Which of these 12 crystals of space group R3m that contain sulfur has an elastic constant C11 of 142.6 GPa, within 6.0 GPa? The elastic constant C11 is calculated with LDA in SIESTA, one candidate at a time.

The table below lists the mean nearest-neighbour distance of each candidate, as found in earlier calculations.

```
candidate   mean nearest-neighbour distance (Å)
WS2                                       2.392
Zn5Hg2TeS6                                2.370
TaS2                                      2.445
ReTeS                                     2.495
MgHgS2                                    2.460
MgSnSeS                                   2.733
Al4TeSe2S                                 2.468
Na2Li2SeS                                 2.653
In4TeSe2S                                 2.660
GeSb2Te2S2                                2.804
Nb3ReS8                                   2.405
Ga4TeSe2S                                 2.448
```

For crystals of space group R3m that contain sulfur, earlier results point to a rule: a larger mean nearest-neighbour distance usually means a lower elastic constant C11. That guides the choice of candidates. A first calculation for WS2 gives an elastic constant C11 of 270.3 GPa. The result is above the target, so the next candidate should have a larger mean nearest-neighbour distance. In4TeSe2S, with 2.660 Å, comes out at 68.5 GPa. Since that is too low, we pick ReTeS, whose mean nearest-neighbour distance is smaller at 2.495 Å. Its result is 146.6 GPa. That fits, so the search stops with this crystal.